The effective electron mass is to be calculated, candidate by candidate, for 13 crystals that contain oxygen until one matches 0.43 mₑ within 0.03 mₑ. All runs use vdW-DF in SIESTA 5.4.2. The structures used here were obtained from an earlier relaxation with r2SCAN. Earlier calculations give the minimum direct gap of each candidate:

```
candidate,structure,minimum direct gap (eV)
HfSnO4,R-3m,2.889
NbVAg2O6,Fm-3m,0.412
HfTiO4,R-3m,1.877
BaHf2PbO6,P4/mmm,3.832
KBaGeO3F,P-6m2,2.964
ScInO3,R32,3.319
ScInO3,R3c,3.006
ZrHfO4,R-3m,3.703
GaInAg2O4,C2/m,1.025
CsLaSn2O6,P4/mmm,1.227
KCdGeO3F,P-6m2,1.085
LaScAl2O6,Imm2,3.693
GaInCu2O4,C2/m,0.884
```

Earlier results for crystals that contain oxygen show that a larger minimum direct gap mostly goes with a larger effective electron mass, which guides the choice of candidates.

For LaScAl2O6, the first candidate, the effective electron mass comes out as 1.75 mₑ. The value is too high. Next comes GaInCu2O4, with a smaller minimum direct gap of 0.884 eV, giving 0.43 mₑ. The search concludes with this crystal, which matches the target.